Among 11 crystals of space group P-4m2, we want the one whose band gap lies within 0.1 eV of 2.1 eV. We calculate the band gap for one candidate at a time with r2SCAN, using VASP 6.6.1. The table below gives the known mean atomic mass of each candidate.

```
candidate,mean atomic mass (u)
Hf3TiMo8,112.6
Fe3Pd3Pt2,109.6
HfSn3O8,55.2
HfTiO4,48.4
TaNbCo3Ru3,94.2
ZnPbS2,84.2
MgHgS2,72.3
CdSnSe2,97.3
Ga4Sb3P,84.4
ZnSiP2,38.9
HfSiO4,45.1
```

In earlier results for crystals of space group P-4m2, candidates with a higher mean atomic mass mostly showed a smaller band gap. That trend guides the selection here. We start with Hf3TiMo8. It gives 0.0 eV. Too low. We move to a crystal with a lower mean atomic mass, namely MgHgS2 (72.3 u), which gives 1.5 eV. According to a straight line through the two most recent results, the target corresponds to a mean atomic mass of about 56.2 u. The candidate closest to this value is HfSn3O8, with 55.2 u, and it produces 2.1 eV. This crystal meets the target of 2.1 eV within the tolerance, so it is the one we were looking for, found after three runs.